# Lattice parameter a of TiCu2PbO4 (I-4m2) as a function of pressure

Target: a lattice parameter a of 4.123 Å (within 0.003 Å) for TiCu2PbO4 (I-4m2). The pressure is varied and each setting is calculated with PBE in VASP. The entries for this crystal cover 0, 5, 10 and 20 GPa and no other settings.

Starting at 0 GPa, the run gives 4.143 Å.
The current result is too high, and pressure usually shortens the lattice parameters. The search therefore moves to 5 GPa. This gives 4.125 Å.
The result meets the target of 4.123 Å within the tolerance. The search is complete.